This search determines which of 15 point defects in crystals that contain bismuth reaches a maximum gap near the Fermi level of 0.35 eV within 0.07 eV. The maximum gap near the Fermi level is obtained with PBE in the unnamed code, for one candidate per run.

For each candidate, the distance to the site's neighbours from earlier calculations is as follows.

| candidate | crystal structure | defect | mean distance to neighbours (Å) |
|---|---|---|---|
| Bi2Sb2As2Te7Se2 | – | I-doped, sheet, cell of 30 atoms | 3.325 |
| LaBiI2O2 | – | As-doped, sheet, cell of 24 atoms | 2.352 |
| BiPO5 | Cc | Ge-doped, cell of 42 atoms | 2.326 |
| AgBiP2S6 | – | Si-doped, sheet, cell of 30 atoms | 2.166 |
| KBiTe2 | R-3m | P-doped, −0.8% biaxial strain in the (0001) plane, cell of 28 atoms | 3.174 |
| TaNb2BiO10 | Amm2 | Sn-doped, cell of 28 atoms | 2.015 |
| NbBiO4 | Pnna | Cl-doped, cell of 48 atoms | 2.570 |
| Na2AgBi3S6 | C2/m | Sb-doped, cell of 24 atoms | 2.792 |
| Ca2NbBiO6 | Amm2 | W-doped, cell of 40 atoms | 1.833 |
| InGeBiTe4 | – | Pb-doped, sheet, cell of 28 atoms | 3.247 |
| NaBiS2 | R-3m | As-doped, cell of 28 atoms | 2.960 |
| Bi4Te3S3 | – | As-doped, sheet, cell of 20 atoms | 2.844 |
| AlFe2BiO6 | R3 | Ti-doped, cell of 40 atoms | 2.048 |
| Al5BiSb4 | I-4m2 | Sn-doped, cell of 50 atoms | 2.663 |
| BiSbTe2Se | – | Mg-doped, sheet, cell of 20 atoms | 2.909 |

For point defects in crystals that contain bismuth, earlier results indicate that distance to the site's neighbours and maximum gap near the Fermi level mostly move in opposite directions: a larger distance to the site's neighbours goes with a smaller maximum gap near the Fermi level. This relation is used to select candidates.

Candidate 1: As-doped Bi4Te3S3. Calculated maximum gap near the Fermi level: 0.71 eV. The value is too high. P-doped KBiTe2, with its larger distance to the site's neighbours of 3.174 Å, is calculated next and yields 1.07 eV. For P-doped KBiTe2, the deviation from the target increased, against the expected tendency. This shows that distance to the site's neighbours is not the only factor. The search proceeds. To lower the result, I-doped Bi2Sb2As2Te7Se2 is chosen, whose distance to the site's neighbours is larger (3.325 Å). Its value is 0.35 eV. The search is complete: the crystal sought has been identified after three runs.